This search asks at which pressure the minimum direct gap of Y3TaO7 (Cmcm) reaches 3.45 eV, within 0.01 eV. PBEsol calculations in VASP answer it. A run is possible at 0, 4, 8 and 16 GPa, and at no setting in between or beyond.

At 0 GPa, the first calculation yields 3.51 eV.

A value that is too high at the outermost setting leaves only one direction open. The search therefore tries 8 GPa next and obtains 3.45 eV.

This value falls within the tolerance of the target, so the search ends here after two runs.